### A target pressure for HfB2 (P6/mmm): search over the isotropic strain

For HfB2 (P6/mmm), a pressure of 23.8 GPa is wanted, within 2.0 GPa. The isotropic strain that gives it is found from PBEsol calculations in the unnamed plane-wave code. Calculations can be carried out at -3, -2.5, -2, -1, -0.5, +0.5, +1, +1.5, +2, +2.5 and +3 %, and at no other settings.

The search is started at +2 %. The result is −13.9 GPa. The present value is too low. The side to search is set by a known relation: compressing the lattice raises the pressure. Accordingly +1 % is used. It yields −7.4 GPa. From a linear estimate, the target is expected near −3.80 %. So −3 % is used, as the closest setting. The result is 28.6 GPa. A straight line through the last two runs reaches the target at about −2.47 %. The nearest available setting is −2.5 %. It gives 23.0 GPa. This lies within the tolerance of the target. The search is finished after four runs.